### Biaxial strain in the (11-20) plane and the minimum direct gap of CdS (wurtzite)

The biaxial strain in the (11-20) plane is varied until the calculated minimum direct gap of CdS (wurtzite) comes within 0.006 eV of 2.234 eV. All runs use B3PW91 in PySCF 2.15.1. The structures used here had been relaxed previously with a separate method, r2SCAN. The setting can take only the values 0, +0.5, +1 and +1.5 %, and no others are available for calculation.

The first run, at 0 %, gives 2.315 eV. At the limit of the range the value obtained was higher than required. The search therefore moves inward to +0.5 %, for which the calculation gives 2.274 eV.

A straight line through the last two runs reaches the target at about +0.99 %. The nearest available setting, +1 %, gives 2.232 eV. This satisfies the tolerance. In total the search comprised three runs.